**Finding the strain along [100] under uniaxial stress that gives Al3InAs2P2 (Pmm2) the wanted transverse strain**

At which strain along [100] under uniaxial stress does the transverse strain of Al3InAs2P2 (Pmm2) come to 0.216 %, within 0.040 %? We answer this with PBE calculations in VASP. We can only run the calculation at -1.6, -0.8, +0.8 and +1.6 %.

Our first run is at +0.8 % and gives -0.204 %.

With the value too low at this point, the physics helps: a crystal that is stretched in one direction usually shrinks across it. Following that, the next setting is -0.8 %, which gave 0.202 %.

This is close enough to the target of 0.216 %, and the search ends after two runs.